A screen of crystals that contain bismuth by minimum direct gap

The question addressed here is which of 11 crystals that contain bismuth reaches a minimum direct gap of 0.896 eV, allowing a deviation of 0.100 eV. Candidates were calculated singly with PBE in VASP 6.6.1.

For every candidate, the mean atomic mass is known beforehand and given below.

| candidate | structure | mean atomic mass (u) |
|---|---|---|
| Bi4PIO4 | C2/m | 105.8 |
| Cs2TlBiBr6 | Fm-3m | 115.9 |
| Y2Ni2BiSb | R3m | 104.3 |
| KZr2BiO6 | Amm2 | 52.7 |
| Na2Bi2Te3Se | Imm2 | 115.7 |
| Sn2Bi2O7 | Fd-3m | 69.8 |
| CsNb2BiO7 | P4/mmm | 58.2 |
| TaSn2BiO6 | R-3 | 72.3 |
| LaAl2BiO6 | R3 | 49.8 |
| BaLiBiTeO6 | F-43m | 57.7 |
| Al3BiO6 | Cm | 38.6 |

Earlier results for crystals that contain bismuth show that those with a higher mean atomic mass mostly have a smaller minimum direct gap. This tendency guides the choice of the next candidate.

1. The value obtained for BaLiBiTeO6, the starting candidate, is 1.588 eV.
2. The value lies above the target. TaSn2BiO6, whose mean atomic mass is higher at 72.3 u, is therefore calculated next and gives 1.968 eV.
3. Against the rule of thumb, TaSn2BiO6 takes the result further from the target. This indicates that the mean atomic mass does not account for everything, and the search is continued. To lower the result, a candidate with a higher mean atomic mass is needed. Y2Ni2BiSb, at 104.3 u, gives 0.959 eV.

This crystal meets the target within the tolerance and is the one sought.